### Crystals of two elements: search for a given maximum zone-centre phonon frequency without LO shift

We searched 10 crystals of two elements for one with a maximum zone-centre phonon frequency without LO shift of 937.3 cm⁻¹ (within 9.0 cm⁻¹). Candidates were calculated one after another with PBE+U in SIESTA.

Earlier calculations had given the mean nearest-neighbour distance for every candidate, as shown in the following table.

| candidate | structure | mean nearest-neighbour distance (Å) |
|---|---|---|
| MnF2 | rutile | 2.112 |
| SnO2 | P3_221 | 2.005 |
| NiF2 | rutile | 2.014 |
| TiO2 | P4_2/nmc | 1.934 |
| CoF2 | rutile | 2.035 |
| HfO2 | P4_2/nmc | 2.070 |
| ZrO2 | P4_2/nmc | 2.086 |
| SnO2 | P4_2/nmc | 2.087 |
| TiO2 | P3_221 | 1.838 |
| VF2 | rutile | 2.121 |

Earlier results had shown that, for crystals of two elements, the mean nearest-neighbour distance and maximum zone-centre phonon frequency without LO shift mostly move in opposite directions, a larger mean nearest-neighbour distance going with a lower maximum zone-centre phonon frequency without LO shift. This informed the choice. The search began with SnO2 (P3_221). Its maximum zone-centre phonon frequency without LO shift was 708.5 cm⁻¹. This was too low, so a crystal with a smaller mean nearest-neighbour distance came next: TiO2 (P3_221), whose mean nearest-neighbour distance is 1.838 Å. It gave 939.3 cm⁻¹. That matched the target of 937.3 cm⁻¹, and no further crystals were checked.